For In4BrCl3 (P4/mmm), the pressure is varied until the lattice parameter c reaches 15.1249 Å within 0.0300 Å. All runs use optB88-vdW in SIESTA. Only the settings 0, 1.5, 3 and 4.5 GPa are supported for runs.

A first calculation at 0 GPa gives 15.3471 Å. The current value is too high. Since pressure usually shortens the lattice parameters, the next run uses 3 GPa, which gives 14.9162 Å. The last two runs define a straight line that meets the target at about 1.5 GPa. The nearest possible setting, 1.5 GPa, yields 15.1160 Å. This is within the tolerance of the target, and the search ends after three runs.